Which of 13 crystals that contain aluminium has an effective hole mass of 4.3 mₑ, within 0.2 mₑ? You calculate the effective hole mass for one candidate at a time with WC in SIESTA. A separate PBE relaxation fixed the crystal structures before this step. We start from known values. The next table gives the band gap of each candidate from earlier work.

| candidate | structure | band gap (eV) |
|---|---|---|
| Al6AsP5 | Cm | 0.5 |
| Al3GaO6 | Cm | 3.5 |
| Al2Ga3P5 | I-4m2 | 1.4 |
| Al2O3 | C2/m | 4.3 |
| Sc2AlGaIn2N6 | Pmm2 | 1.4 |
| AlGaSe3 | Cc | 1.2 |
| La2YAl3O9 | P-3m1 | 3.1 |
| Al2In3As2P3 | R3m | 0.5 |
| Al3Ga3AsP5 | Pmm2 | 1.3 |
| LaAl2BiO6 | R32 | 2.5 |
| AlGa5As2P4 | P3m1 | 0.5 |
| NaLiAl2O4 | Pc | 4.0 |
| Al2Ga2InAs4P | Cm | 0.7 |

Past results for crystals that contain aluminium guide the search. In these crystals a larger band gap mostly means a larger effective hole mass.

You start with Al6AsP5, which gives 0.3 mₑ.

To raise the value, you take Al2O3, with a larger band gap (4.3 eV), and obtain 4.3 mₑ.

That matches the target of 4.3 mₑ, and the search ends after two runs.